## Dependence of the maximum zone-centre vibration frequency of In6Se5S (Cm) on share of Se replaced by Te

A target maximum zone-centre vibration frequency of 244.28 cm⁻¹, with a tolerance of 1.00 cm⁻¹, is set for In6Se5S (Cm). The required share of Se replaced by Te is located by calculations with SevenNet-l3i5+D3(BJ) in SevenNet. Calculations can be carried out at 0, 40, 60, 80 and 100 % and at no other settings.

A value of 226.94 cm⁻¹ results from the initial run at 40 %. This is too low, and one run does not show which way to go, so a second run is made at 60 %. It gives 224.17 cm⁻¹.

The direction of the last step was incorrect. A run on the opposite side, at 0 %, gives 244.23 cm⁻¹. The tolerance is met, and the search is concluded after three runs.